## The pressure at which ZrReTe2S2 (P-6m2) reaches a desired change in volume per atom

To find where the change in volume per atom of ZrReTe2S2 (P-6m2) comes to -4.34 %, within 0.20 %, we vary the pressure and calculate each setting with rev-vdW-DF2 in CP2K. Each candidate setting must come from this list: 0.5, 1, 1.5 and 2 GPa.

At 1 GPa, the calculation returns -2.32 %. This exceeds the target. A second setting, 1.5 GPa, tells us more: it gives -3.36 %. A linear estimate places the target around 1.97 GPa. We take the nearest setting, 2 GPa, and obtain -4.25 %. That is within the tolerance, so the search stops here.

The table below lists every run described above, in the order we carried them out.

```
pressure (GPa)	change in volume (%)
1	-2.32
1.5	-3.36
2	-4.25
```